A target Young's modulus: choosing among crystals that contain tantalum

Here the search runs over crystals, not settings: 11 crystals that contain tantalum, each calculated in turn with PET-OMat-S in UPET, until one has a Young's modulus of 210 GPa within 10 GPa. Each candidate's formation energy is known from earlier calculations and is shown below.

```
candidate,formation energy (eV/atom)
Hf3Ti4TaSi8 (Pm),-0.7414
TaVNi6 (P2_1/m),-0.2912
Zr2Ta3N5 (I4/mmm),-1.2575
TiTaMo2Si4 (Pmm2),-0.3235
Ta8Ni3Pt (I4/m),-0.2822
TaW2N3 (P-6m2),-0.5265
TaFe2B4 (Immm),-0.4953
Zr2Ta3 (R-3m),0.1300
Ta6GeSn (Pm-3),-0.0872
TaVP2 (Imm2),-0.8323
TaRuCN (P3m1),-0.0864
```

We can use a trend from earlier results: in crystals that contain tantalum, a higher formation energy usually comes with a lower Young's modulus. Starting with Zr2Ta3, we get a Young's modulus of 50 GPa. That is too low, so the next crystal should have a lower formation energy: TaFe2B4, with -0.4953 eV/atom. It gives 439 GPa. A linear estimate from the last two results points to a formation energy near -0.1272 eV/atom. The closest remaining candidate is Ta6GeSn, at -0.0872 eV/atom, which gives 138 GPa. Draw a straight line through the last two results: it reaches the target at a formation energy of about -0.1848 eV/atom. Among those left, Ta8Ni3Pt with -0.2822 eV/atom is nearest. Its result is 210 GPa. So this is the crystal we wanted, found after four runs.